## Selection of a crystal with a prescribed ionisation energy from films with (010) faces that contain sulfur

Calculations with PBE in the unnamed code are used to find, among 14 films with (010) faces that contain sulfur, one whose ionisation energy equals 5.543 eV within 0.050 eV. One candidate is calculated at a time.

Earlier calculations give the following values of mean nearest-neighbour distance for the candidates.

\begin{tabular}{lrrr}
\hline
candidate & crystal structure & film & mean nearest-neighbour distance (Å) \\
\hline
Sb2As2Te3S3(010) & C2/m & 4.0 Å & 2.469 \\
Zn2Cd2Hg2Te3S3(010) & – & 9 Å, S at the surface & 2.547 \\
CuAsS(010) & Pnma & 5.7 Å & 2.214 \\
Cd5Se2S3(010) & Cm & 6.4 Å & 2.534 \\
Zn4Te2SeS(010) & Cm & 4.2 Å & 2.391 \\
ZnBe3TeSe2S(010) & Cm & 7.6 Å & 2.168 \\
MgCd4Te4S(010) & Cm & 6.9 Å & 2.690 \\
Zr2SO3(010) & – & 10 Å, S at the surface & 2.183 \\
Ge2SnTe2S(010) & Cm & 4.2 Å & 2.660 \\
K6Au6Ge3Se8S4(010) & – & 10 Å, S at the surface & 2.568 \\
ZnCd3Se2S2(010) & Cm & 6.3 Å & 2.455 \\
Zn2Cd3S5(010) & Cm & 8.1 Å & 2.388 \\
SrLiSbS3(010) & P2\_1/c & 12.4 Å & 2.486 \\
SnPb4Te2S3(010) & I4mm & 6.2 Å & 2.812 \\
\hline
\end{tabular}

Among films with (010) faces that contain sulfur, a larger mean nearest-neighbour distance has mostly gone with a lower ionisation energy in earlier results, and the search uses this as a guide.

Zr2SO3(010) is taken first. Its ionisation energy comes out as 6.944 eV.

To bring the result down, a crystal with a larger mean nearest-neighbour distance is chosen, namely Zn2Cd2Hg2Te3S3(010) at 2.547 Å, and it yields 5.450 eV.

The straight line through the two most recent results reaches the target at a mean nearest-neighbour distance of about 2.524 Å. Cd5Se2S3(010), whose mean nearest-neighbour distance of 2.534 Å is nearest, yields 5.799 eV.

The search ended without a match. Taken together, the results so far and the search rule place the wanted crystal at a mean nearest-neighbour distance between 2.534 Å and 2.547 Å, but none of the untried candidates falls in that range. The closest result was that of Zn2Cd2Hg2Te3S3(010), at 5.450 eV.